Screening crystals that contain indium for a target maximum zone-centre phonon frequency without LO shift

In this section, 14 crystals that contain indium were searched for one with a maximum zone-centre phonon frequency without LO shift of 736.1 cm⁻¹ to within 20.0 cm⁻¹. The runs were made one after another with WC in SIESTA 5.4.2. Earlier calculations had already given the mean nearest-neighbour distance for every candidate. These values are collected below.

| candidate | structure | mean nearest-neighbour distance (Å) |
|---|---|---|
| In2SbAs | R3m | 2.70 |
| GaIn2SbAs2 | Imm2 | 2.57 |
| LiInSnSb2 | P-4m2 | 2.98 |
| InP | zinc blende | 2.56 |
| InTe | Pnnm | 2.94 |
| AlGaIn2O6 | P-6m2 | 1.97 |
| CaIn2C2 | P2/m | 2.28 |
| GaInSbP | Pmm2 | 2.54 |
| InSn | NiAs type | 3.07 |
| LaIn3 | Cu3Au type | 3.34 |
| InAuSn2 | P-3m1 | 2.88 |
| In2O | Pn-3m | 2.21 |
| InAgO | P4/mmm | 2.29 |
| GaInP2 | R3m | 2.42 |

For crystals that contain indium, earlier work had found that the maximum zone-centre phonon frequency without LO shift tended to be lower when the mean nearest-neighbour distance was larger. This served as a guide in choosing candidates. The search began with InSn, which gave 124.0 cm⁻¹. The value lay below the target. The next candidate therefore had a smaller mean nearest-neighbour distance: AlGaIn2O6, with 1.97 Å, which gave 724.8 cm⁻¹. This crystal was therefore the one sought, and the search ended after two runs.